# Finding a crystal with a target density of states near the Fermi level among crystals of space group Pm that contain germanium

Which of 12 crystals of space group Pm that contain germanium has a density of states near the Fermi level of 0.26 states/eV per atom, within 0.01 states/eV per atom? We calculate the density of states near the Fermi level of one candidate at a time with LAK in VASP. The atomic positions and cell shapes are relaxed beforehand with PBEsol. We already know the mean atomic mass for all candidates. Here are the values.

| candidate | mean atomic mass (u) |
|---|---|
| Co2Pd2Si3Ge | 60.95 |
| Pd2Pt2Si3Ge | 94.99 |
| Pt4Si3Ge | 117.15 |
| CoNiSiGe | 54.59 |
| ZrPt3Si3Ge | 104.17 |
| Pd4Si3Ge | 72.82 |
| Ni4Si3Ge | 48.96 |
| PdPt3Si2Ge2 | 111.64 |
| Pd2Ir2Si3Ge | 94.27 |
| Pd2Ru2Si3Ge | 71.48 |
| CoNiPd2Si2Ge2 | 66.49 |
| Ti3NbSi3Ge | 49.17 |

Among crystals of space group Pm that contain germanium, a higher mean atomic mass mostly goes with a lower density of states near the Fermi level, according to earlier results. The search uses this to pick its next candidate.

We begin with CoNiSiGe, which gives 0.33 states/eV per atom. To bring the value down, we try Pd4Si3Ge, with a mean atomic mass of 72.82 u, which is higher. It returns 0.22 states/eV per atom. A linear estimate places the target at a mean atomic mass of about 66.19 u. The candidate nearest to that is CoNiPd2Si2Ge2, at 66.49 u, and it gives 0.26 states/eV per atom. With that, the search finds its crystal and ends.